Finding the pressure that gives Zn4TeSe2S (Pmm2) a chosen lattice parameter b

The question is at which pressure the lattice parameter b of Zn4TeSe2S (Pmm2) reaches 8.014 Å, within 0.008 Å. Calculations with PET-MAD-S 1.6 in UPET 0.3.1 are used to answer it. No settings other than 0, 1, 2 and 4 GPa can be run.

The initial run is made at 0 GPa and gives 8.091 Å. So far the value is too high. The relevant fact is that pressure usually shortens the lattice parameters. Accordingly, 2 GPa is tried next. Its result is 8.009 Å. This meets the target of 8.014 Å within the tolerance. Two runs were needed in total. An interpolation between the runs places the exact value of 8.014 Å near 1.88 GPa.